A survey of crystals with the wurtzite structure for a chosen minimum optical phonon frequency

Calculations with PW91 in GPAW are used to identify which of 10 crystals with the wurtzite structure reaches a minimum optical phonon frequency of 30.9 cm⁻¹, within 7.0 cm⁻¹, by taking the candidates one at a time. Before the search begins, it helps to recall the mean nearest-neighbour distance of each candidate, which earlier calculations have already provided. These values are given in the following table.

| candidate | mean nearest-neighbour distance (Å) |
|---|---|
| GaP | 2.40 |
| BN | 1.57 |
| CdTe | 2.85 |
| SiGe | 2.42 |
| ZnS | 2.35 |
| CdSe | 2.67 |
| InN | 2.18 |
| BP | 1.96 |
| GaAs | 2.49 |
| GaSb | 2.68 |

Earlier results for crystals with the wurtzite structure show that those with a larger mean nearest-neighbour distance mostly have a lower minimum optical phonon frequency. This trend guides the choice of which candidate to try next.

Taking GaSb first, we obtain 38.8 cm⁻¹. Because the last value is too high, the next candidate should have a larger mean nearest-neighbour distance. CdTe, at 2.85 Å, is chosen and yields 28.5 cm⁻¹. This crystal is therefore the one the search was looking for.